The search covers 10 crystals of space group P4/nmm that contain fluorine, looking for a volume per atom of 22.9 Å³ within 0.3 Å³, and each candidate is calculated individually with rev-vdW-DF2 in VASP 6.6.1. The mean atomic mass is already known for every candidate and is listed below.

```
candidate,mean atomic mass (u)
CaClF,32
PbIF,118
SrSnF4,47
BaGeF4,48
SnPbF4,67
TlF,112
BaClF,64
SrBiS2F,76
GeSnF4,45
BaSnF4,55
```

Among crystals of space group P4/nmm that contain fluorine, earlier results indicate that a higher mean atomic mass usually goes with a larger volume per atom. That trend is used to guide the search.

1. First up is SrSnF4, with a result of 15.9 Å³.
2. Being too low, this calls for a candidate with a mean atomic mass that is higher. PbIF, at 118 u, gives 26.5 Å³.
3. That is too high, so the next candidate should have a mean atomic mass that is lower: SrBiS2F, with 76 u. It gives 22.8 Å³.

This is the one we were after, which ends the search after three runs.